The task: find, among 10 crystals of space group Amm2 that contain chlorine, a crystal whose band gap comes within 0.100 eV of 1.564 eV. VASP computes one candidate after the other with rev-vdW-DF2.

Earlier work has calculated the formation energy for all candidates. The table lists them.

<table>
<tr><th>candidate</th><th>formation energy (eV/atom)</th></tr>
<tr><td>Li2ICl</td><td>−1.6306</td></tr>
<tr><td>Na2ICl</td><td>−1.6432</td></tr>
<tr><td>InAuBrCl</td><td>−0.5305</td></tr>
<tr><td>Ru2Br3Cl3</td><td>−0.6229</td></tr>
<tr><td>K2ICl</td><td>−1.8461</td></tr>
<tr><td>Co2I3Cl3</td><td>−0.5987</td></tr>
<tr><td>Tl2ICl</td><td>−0.9469</td></tr>
<tr><td>ZnNiN2Cl2</td><td>0.1770</td></tr>
<tr><td>CoNiN2Cl2</td><td>0.2186</td></tr>
<tr><td>Cu2ICl</td><td>−0.1894</td></tr>
</table>

For crystals of space group Amm2 that contain chlorine, earlier results link the two properties in opposite directions: where the formation energy is higher, the band gap is mostly smaller. That pattern steers the search. K2ICl goes first, with a band gap of 3.792 eV. Too high. We turn to Ru2Br3Cl3, whose formation energy is higher at −0.6229 eV/atom, and obtain 0.000 eV. A straight line through the last two results puts the target at a formation energy of about −1.1274 eV/atom. Of the remaining candidates, Tl2ICl comes nearest with −0.9469 eV/atom, and it gives 1.515 eV. That matches the target of 1.564 eV, and the search ends after three runs.